## A target net spin moment per atom among crystals of two elements

I look for a net spin moment per atom of 1.57 μB, within 0.06 μB, among 8 crystals of two elements. The calculations are done with MGGAC in VASP, one crystal at a time. The geometries used here come from an earlier relaxation with PBEsol, which is a different method.

I start from the density of states near the Fermi level of the candidates, which is known from earlier calculations:

```
candidate	DOS within 0.2 eV of the Fermi level (states/eV per atom)
YCo2 (cubic Laves)	0.7
CrNi5 (Cmmm)	0.9
MnCo (CsCl type)	0.7
MnNi (CsCl type)	0.4
MnFe (CsCl type)	0.8
Nb2Co7 (C2/m)	1.0
MnRu (CsCl type)	0.5
CrPt5 (Cmmm)	1.0
```

Among crystals of two elements, a higher density of states near the Fermi level has mostly gone with a smaller net spin moment per atom in earlier results, so I let that steer the search.

1. I start with MnNi, whose net spin moment per atom comes out at 2.43 μB.
2. That is too high, so I turn to a crystal with a higher density of states near the Fermi level: YCo2, at 0.7 states/eV per atom. It gives 0.62 μB.
3. Drawing a straight line through the two latest points, I expect the target at a density of states near the Fermi level of about 0.5 states/eV per atom. I take MnRu, at 0.5 states/eV per atom, the nearest one left, and obtain 1.59 μB.

That meets the target 1.57 μB within the tolerance, so the search ends with this crystal.